# Searching among crystals of space group Cm for a crystal with a set volume per atom

Goal: one of 8 crystals of space group Cm with a volume per atom of 24.3 Å³, within 0.4 Å³. Candidates are calculated singly with revPBE in GPAW.

I start from the known mean atomic mass of the candidates, listed here.

| candidate | mean atomic mass (u) |
|---|---|
| AlIn2AsP2 | 66 |
| GaIn2AsP2 | 73 |
| Al6Ga2As7P | 54 |
| AlGaIn4As2P4 | 69 |
| Al5Ga3As7P | 56 |
| Al8As7P | 48 |
| AlIn3N4 | 53 |
| HfCd2SiO6 | 53 |

For crystals of space group Cm, earlier results link a higher mean atomic mass to a larger volume per atom in most cases. I pick candidates with this in mind.

My first run is for Al6Ga2As7P, and the result is 23.7 Å³. Since this falls short, the next candidate should have a higher mean atomic mass. I choose Al5Ga3As7P, at 56 u, and get 23.8 Å³. The straight line through the last two results crosses the target at a mean atomic mass near 66 u. The nearest candidate still open is AlIn2AsP2, with 66 u, and its result is 25.8 Å³. I did not find a suitable crystal. Based on the results and the guiding rule, the target of 24.3 Å³ calls for a mean atomic mass between 56 u and 66 u, and the candidates not yet computed all lie outside that range. Over three runs, the closest result was for Al5Ga3As7P, with 23.8 Å³.